For Ru (hcp), the biaxial strain in the (0001) plane is varied until the Fermi velocity equals 6.761 ×10⁵ m/s within 0.010 ×10⁵ m/s. All runs use WC in Elk 10.4.9. Relaxation of the structures was done earlier, with r2SCAN, a different method. Runs can be performed at the following settings only: 0, +0.75, +1.5 and +2.25 %.

The search begins at 0 %, which gives 6.843 ×10⁵ m/s.

The result from the first run, made at one end of the settings, is too high. The search is thus confined to one side, and +0.75 % follows. The value obtained is 6.765 ×10⁵ m/s.

This result lies within the tolerance, so no further runs are needed. Total: two runs.